**Screening crystals that contain copper for a target mean nearest-neighbour distance**

Which of 13 crystals that contain copper has a mean nearest-neighbour distance of 2.61 Å, to within 0.03 Å? To answer this, candidates are calculated one after another with SevenNet-0 in SevenNet.

For all candidates, the mean atomic mass is available in advance, as shown below.

| candidate | mean atomic mass (u) |
|---|---|
| MgCuO2 (Pmn2_1) | 30 |
| Sr2CuTeO6 (Fm-3m) | 46 |
| Ga2CuAgTe3Se (P1) | 97 |
| CoCu3 (Cmmm) | 62 |
| SrLaCu10 (P6/mmm) | 72 |
| CaCuS2 (P4/mmm) | 42 |
| GaCu6Sb (Pmm2) | 72 |
| Rb3CuO2 (R-3c) | 59 |
| ScInCu2O4 (P312) | 44 |
| Co3Cu (P-6m2) | 60 |
| Sr2CuTeO6 (I4/m) | 46 |
| TaAl5CuMo (P4/mmm) | 59 |
| AlCoCu (P3m1) | 50 |

Earlier results for crystals that contain copper show that those with a higher mean atomic mass mostly have a larger mean nearest-neighbour distance. This guides the choice of candidates. Sr2CuTeO6 (Fm-3m) is calculated first. Its mean nearest-neighbour distance is 2.14 Å. This is too low, so a crystal with a higher mean atomic mass is taken next. The choice is SrLaCu10, with a mean atomic mass of 72 u, and it gives 2.61 Å. The search among the crystals is therefore complete, with this crystal meeting the target of 2.61 Å.